For Rb (bcc), find the pressure at which the Drude plasma energy comes to 4.145 eV within 0.002 eV. Each run is a calculation with PBEsol in ABINIT 10.8.3. Runs can be done only at 0, 1.5, 3, 4.5 and 6 GPa.

Starting at 1.5 GPa, the result is 4.065 eV.

The result lies below the target. To find the direction, a second run is made at 4.5 GPa: 4.149 eV.

Between 1.5 GPa and 4.5 GPa the result crosses the target, so the next run is at 3 GPa. It gives 4.144 eV.

Here the result meets the target of 4.145 eV within the tolerance, and the search is finished.

By interpolation, the setting for exactly 4.145 eV is about 3.30 GPa.

Below is a summary of all runs, kept in the order in which they were performed.

```json
[
  {"pressure (GPa)": 1.5, "Drude plasma energy (eV)": 4.065},
  {"pressure (GPa)": 4.5, "Drude plasma energy (eV)": 4.149},
  {"pressure (GPa)": 3, "Drude plasma energy (eV)": 4.144}
]
```